We have been determining, by calculation with PBE in ABINIT, which biaxial strain in its plane gives AlPN2 (single layer) an ionisation energy of 5.88 eV to within 0.01 eV. Our runs are restricted to -0.8, 0, +0.8 and +1.6 %, which means any answer must come from among these points.

We began at 0 % and obtained 5.95 eV. That was higher than wanted, but one run could not show which way to go, so we probed at -0.8 % as well and found 6.02 eV. Drawing a straight line through the two most recent results puts the target near +0.80 %. We therefore chose +0.8 %, which is as close as the settings allow, and found 5.88 eV. The result matches the target of 5.88 eV within the tolerance, and with three runs made the search was finished.